At which thickness of a hydrogen-capped film with (110) faces does the band gap of SiGe2Sn (I-42d) reach 1.288 eV, within 0.050 eV? Calculations with PBEsol in VASP answer this. Calculations can be done at 4.1, 6.2, 8.2 and 10.3 Å and at no other setting.

The first value, obtained at 8.2 Å, is 1.054 eV.
Too low as it stands, the result leaves the direction open, so a second run is made at 6.2 Å, giving 1.257 eV.
With this value the target of 1.288 eV is met, and no further run is needed.